Among 13 crystals of space group Pm, one with a formation energy of -0.85 eV/atom, within 0.05 eV/atom, is sought. The formation energy is obtained with PBEsol in Quantum ESPRESSO 7.5, one candidate per run.

The following values of the mean nearest-neighbour distance come from earlier calculations on the candidates.

```
candidate     mean nearest-neighbour distance (Å)
MnCo2Pd5                                     2.58
ZnCd3Te2Se2                                  2.59
Zn2Cd4Se3S3                                  2.46
ZnAl2GeN4                                    1.87
Al2GaB5N8                                    1.62
LaYH2O4                                      1.64
Si2Ge9C5                                     1.97
MgZnCd2As2I2                                 2.57
Sc2GaBN4                                     1.79
ZnCd3Te4                                     2.73
TiPtIr2Si4                                   2.41
TaNb2VC2N2                                   2.17
YAlGa2As4                                    2.48
```

Among crystals of space group Pm, a larger mean nearest-neighbour distance has mostly gone with a higher formation energy in earlier results. The choice of candidates follows this trend. For the first candidate, MnCo2Pd5, the formation energy comes out as 0.00 eV/atom. Above target. Next is TaNb2VC2N2, chosen for its smaller mean nearest-neighbour distance (2.17 Å), with the result -0.78 eV/atom. To bring the value down, Si2Ge9C5 is calculated next, with a smaller mean nearest-neighbour distance of 1.97 Å. It yields 0.61 eV/atom. The rule of thumb fails for Si2Ge9C5, whose result lies further from the target. The mean nearest-neighbour distance is thus not decisive on its own, and further candidates are calculated. Since the value is above the target, a crystal with a smaller mean nearest-neighbour distance is chosen next. This is Al2GaB5N8 (1.62 Å), which gives -0.95 eV/atom. On a linear estimate, the target corresponds to a mean nearest-neighbour distance of about 1.64 Å. Among the candidates not yet tried, LaYH2O4 is closest with 1.64 Å. Its result is -2.69 eV/atom. The result for LaYH2O4 moved away from the target, against the rule of thumb, so mean nearest-neighbour distance alone does not decide the outcome. The search continues. To bring the value up, ZnAl2GeN4 is calculated next, with a larger mean nearest-neighbour distance of 1.87 Å. It yields -0.86 eV/atom. This is within the tolerance. The search ends after six runs with this crystal.